## Setting the mean nearest-neighbour distance of HfC (rock salt) by means of thickness of a film with (001) faces

The mean nearest-neighbour distance of HfC (rock salt) depends on the thickness of a film with (001) faces. The aim is a value of 2.245 Å, within 0.004 Å. The runs use PET-OMAD-S in UPET 0.3.1. Calculations are available only at 4.6, 9.2, 13.8 and 18.4 Å.

A first calculation at 4.6 Å yields 2.192 Å. The first run used an extreme setting. Its value was too low. Only settings on one side remain. The next run uses 9.2 Å. It gives 2.246 Å. The target of 2.245 Å is reached within the tolerance. The search ends after two runs.